**Finding the biaxial strain in the (0001) plane at which ScGaN2 (P3m1) reaches a target density**

Target: a density of 4.463 g/cm³ for ScGaN2 (P3m1), within 0.008 g/cm³. Setting to vary: biaxial strain in the (0001) plane. Each value is calculated with MACE-MPA-0 in MACE. The setting is limited to a fixed set. It can take -2, -1, 0, +1 and +2 %, and nothing in between.

At 0 %, the first run gives 4.526 g/cm³.

The current result is too high. We know that stretching a crystal usually lowers its density. So we move to +1 %. The result there is 4.478 g/cm³.

The direction is right, so we keep going. At +2 %, the result is 4.437 g/cm³.

The neighbours +1 % and +2 % enclose the target of 4.463 g/cm³. Still, neither result is within the tolerance. The best available setting is +1 %, with 4.478 g/cm³. A linear estimate places the target at roughly +1.4 %.